This search looks for the biaxial strain in the plane normal to [001] at which the band gap of BN (zinc blende) equals 4.59 eV, with a tolerance of 0.04 eV. The calculations are done with r2SCAN in the unnamed code. Calculations are available only at 0, +0.5, +1, +1.5, +2, +2.5 and +3 %.

The first run, at 0 %, gives 5.00 eV.

A value too high at the extreme setting leaves settings on one side only. Of these, +1.5 % comes next. Its result is 4.59 eV. The target was 4.59 eV. This result is within the tolerance, so no further run is needed.